**Adjusting strain along [100] under uniaxial stress to reach a target minimum direct gap in LaSO (Cmce)**

Target for this series: a minimum direct gap of 1.87 eV for LaSO (Cmce), within 0.01 eV, by adjusting the strain along [100] under uniaxial stress. Calculations are done with PBEsol+D3(BJ) in VASP. The geometries were not relaxed in these calculations but taken from an earlier relaxation with PBEsol. The accessible settings are limited to -1.5, -0.75, 0, +0.75 and +1.5 %, and the answer is therefore confined to these values.

At 0 %, the result was 1.93 eV. As the value is too high and the direction is not yet known, a second point was calculated at +0.75 %. The result was 1.91 eV. The last two results, joined by a straight line, indicate roughly +2.25 %. At +1.5 %, the closest setting, the result was 1.85 eV. No available setting gives a result within the tolerance. The two settings on either side of the target of 1.87 eV are +0.75 % and +1.5 %, and the closer of them is +1.5 %, which gave 1.85 eV. Linear interpolation between their results indicates a setting of about +1.25 %.

All runs mentioned so far are summarised below, in the order they were made.

| strain (%) | minimum direct gap (eV) |
|---|---|
| 0 | 1.93 |
| 0.75 | 1.91 |
| 1.5 | 1.85 |